For CrMoC2 (R-3m), the biaxial strain in the (0001) plane is sought at which the volume per atom equals 9.76 Å³ to within 0.02 Å³. The runs were made in VASP with rSCAN. Runs are possible at -2, -1, 0, +1 and +2 % and at no other settings.

A first run was made at 0 %, giving 9.66 Å³. It is known that stretching a crystal usually gives it more volume. As the current value is too low, +2 % is chosen for the next run, and a value of 9.88 Å³ is obtained. The linear estimate based on the last two runs is about +0.9 %. Since +1 % is the nearest available setting, it was chosen, giving 9.77 Å³. The result lies within the tolerance of the target, and no further runs are made. In total, three runs were required.